### Screening films with (10-10) faces for a chosen maximum atomic spin moment

The question here is which of 12 films with (10-10) faces has a maximum atomic spin moment of 2.58 μB, within 0.06 μB. We calculate the maximum atomic spin moment one candidate at a time with PBEsol in GPAW 26.7.0.

We start from what earlier calculations tell us about the density of states near the Fermi level of each candidate:

```
candidate         crystal structure                     film  DOS within 0.2 eV of the Fermi level (states/eV per atom)
MnNiTe2(10-10)                P-3m1                   10.4 Å                                                      0.574
CoNi(10-10)                    R-3m                    4.2 Å                                                      1.380
VPtSi(10-10)               P6_3/mmc                    7.3 Å                                                      0.916
CrPtTe4(10-10)                P-3m1                    6.9 Å                                                      0.546
MnBi(10-10)               NiAs type                    3.7 Å                                                      0.482
Fe2Si(10-10)                  P-3m1                   10.1 Å                                                      0.772
HfMnGe(10-10)                 P-62m                   17.0 Å                                                      0.891
Cr3Te2Se(10-10)                   –  10 Å, Se at the surface                                                      0.618
Fe5Ge3Pb2(10-10)                  –   7 Å, Pb at the surface                                                      0.915
Co2Rh(10-10)                  P-3m1                    8.9 Å                                                      1.259
CoRh(10-10)                    R-3m                    4.5 Å                                                      1.554
CrFeTe2(10-10)                P-3m1                    6.9 Å                                                      0.987
```

We can use a trend from earlier results: among films with (10-10) faces, when the density of states near the Fermi level goes up, the maximum atomic spin moment mostly goes down. So when the maximum atomic spin moment should be smaller, we pick a candidate whose density of states near the Fermi level is higher. Our first choice is MnBi(10-10), and we get 3.41 μB. The result exceeds the target, so a higher density of states near the Fermi level is needed. Fe2Si(10-10) has 0.772 states/eV per atom and gives 2.48 μB. A straight line through the last two results puts the target at a density of states near the Fermi level of about 0.741 states/eV per atom. Of the crystals left, Cr3Te2Se(10-10) comes closest with 0.618 states/eV per atom, and it gives 3.37 μB. One thing to write down before we move on: this search finished without a hit. The rule we searched by and the numbers so far both point to a density of states near the Fermi level between 0.618 states/eV per atom and 0.772 states/eV per atom, yet none of the candidates left untried has one in that range. Of everything we ran, Fe2Si(10-10) came closest, at 2.48 μB.